We're looking among 10 crystals that contain cadmium for one with an effective electron mass of 0.088 mₑ, give or take 0.010 mₑ. Each candidate is calculated with PBE in VASP, one after the other.

So before starting, here is the band gap of each candidate, as found in earlier calculations.

| candidate | structure | band gap (eV) |
|---|---|---|
| Mg2Cd3Hg3Se8 | P222 | 0.36 |
| Mg3Cd3P4 | P-42m | 0.32 |
| Cd2PbF6 | I4/mmm | 2.59 |
| MgZn3CdS5 | R3m | 1.58 |
| Mg5Cd2O7 | I4/mmm | 1.19 |
| MgCd3SeS3 | R3m | 0.97 |
| Zn5CdSe2S4 | P3m1 | 1.28 |
| BaCdSO | R3m | 1.60 |
| Cs2Cd2Br3Cl3 | P-6m2 | 3.15 |
| Mg3Zn4CdSe8 | P3m1 | 1.35 |

For crystals that contain cadmium, the band gap and the effective electron mass have mostly risen together in earlier results: a larger band gap, a larger effective electron mass. That tells us where to look next. The first candidate is MgZn3CdS5, which gives 0.174 mₑ. Too high. We go to a smaller band gap and take MgCd3SeS3, whose band gap is 0.97 eV. That gives 0.134 mₑ. The value is above the target, so we move to Mg2Cd3Hg3Se8, with its smaller band gap of 0.36 eV. It gives 0.046 mₑ. We've now done three runs, and it's worth stepping back. The pattern in the results, together with the search rule, points to a band gap between 0.36 eV and 0.97 eV. When we check the candidates we haven't run yet, none of them has a value there. So we stop here without a match, and the closest result remains 0.046 mₑ for Mg2Cd3Hg3Se8.